At which pressure does the density of Sn2TeS (P4/mmm) reach 5.713 g/cm³, within 0.010 g/cm³? We answer this with MACE-MPA-0 calculations in MACE. Runs can be performed at 0, 0.5, 1 and 2 GPa, but not at any intermediate setting.

A first run at 0 GPa gives 5.659 g/cm³. Because pressure raises the density, a value that is too low points toward 1 GPa. That run gives 5.778 g/cm³. By a linear estimate the target lies near 0.45 GPa. The nearest setting we can use is 0.5 GPa, which gives 5.720 g/cm³. The result falls within the tolerance, and no further runs are needed.

For reference, all of these runs are collected below in the order they were carried out.

| pressure (GPa) | density (g/cm³) |
|---|---|
| 0 | 5.659 |
| 1 | 5.778 |
| 0.5 | 5.720 |